The question now is at which biaxial strain in the (001) plane the strain normal to the plane of ScNbO4 (P2/c) reaches 1.7 %, to within 0.2 %. I answer it with r2SCAN calculations in VASP 6.6.1. The runs I have available cover -2, -1, +1 and +2 % and nothing in between.

My first calculation is at -1 %. It gives 0.8 %.

The value so far is too low. Since a crystal that is stretched in a plane usually gets thinner across it, I move to -2 %, which gives 1.7 %. This is near enough to 1.7 %, and the search is finished.